Which of 12 crystals that contain chlorine has a minimum direct gap of 4.92 eV, within 0.20 eV? The minimum direct gap is calculated for one candidate at a time with PBE0 in VASP. The calculations start from structures that were relaxed earlier with PBEsol.

The search is guided by the mean atomic mass, which is known for each candidate and listed here.

| candidate | structure | mean atomic mass (u) |
|---|---|---|
| LiCl | rock salt | 21.2 |
| YClO | P4/nmm | 46.8 |
| Mg4AsCl5 | P-62m | 34.9 |
| Cs2AlCuCl6 | P-3m1 | 56.9 |
| Li6MgCl8 | Fm-3m | 23.3 |
| CaCl2 | Pnnm | 37.0 |
| KCl | rock salt | 37.3 |
| CsPbCl3 | I4/mcm | 89.3 |
| Na5BrCl4 | R-3m | 33.7 |
| Cs2AlAgCl6 | Fm-3m | 61.3 |
| Ca6As2Br3Cl3 | Pmmm | 52.6 |
| CsRbScTlCl6 | F-43m | 68.0 |

Among crystals that contain chlorine, a higher mean atomic mass has mostly gone with a smaller minimum direct gap in earlier results. This trend guides the choice of candidates.

The search begins with Li6MgCl8, which gives 8.31 eV. To bring the value down, the next candidate should have a higher mean atomic mass. The choice is Cs2AlCuCl6, at 56.9 u, which gives 4.87 eV. This value matches 4.92 eV within the tolerance, so this crystal is the one that was looked for.